Using SevenNet-l3i5 in SevenNet 0.13.0, we calculate the transverse speed of sound of 15 crystals of space group P-3m1 one by one until we find a value within 0.100 km/s of 2.726 km/s.

For each candidate we already have the mean nearest-neighbour distance from previous calculations, as listed here:

| candidate | mean nearest-neighbour distance (Å) |
|---|---|
| SrCa2N2 | 2.49 |
| SrMg2Bi2 | 3.08 |
| CaMg2Bi2 | 3.02 |
| AlGaIn2O4 | 2.07 |
| BaMg2Bi2 | 3.11 |
| Ti3Nb3Al2C4 | 2.27 |
| AlInCu2O4 | 1.91 |
| ZnCd2F6 | 2.25 |
| Co3Ni2Ag | 2.49 |
| ZrWN2 | 2.26 |
| In2NiPdSn4 | 2.72 |
| MnNiBi2 | 2.75 |
| Ti2NbN3 | 2.14 |
| Co3Ni2Pd | 2.49 |
| Co2RuSi6 | 2.30 |

We rely on a trend seen earlier for crystals of space group P-3m1: where the mean nearest-neighbour distance is larger, the transverse speed of sound is mostly lower. This helps decide which candidate comes next.

Starting with SrMg2Bi2, we obtain 1.436 km/s. Since the value is too low, the next choice is SrCa2N2, whose mean nearest-neighbour distance of 2.49 Å is smaller. It yields 2.793 km/s. This crystal meets the target of 2.726 km/s within the tolerance, so it is the one we were looking for, found after two runs.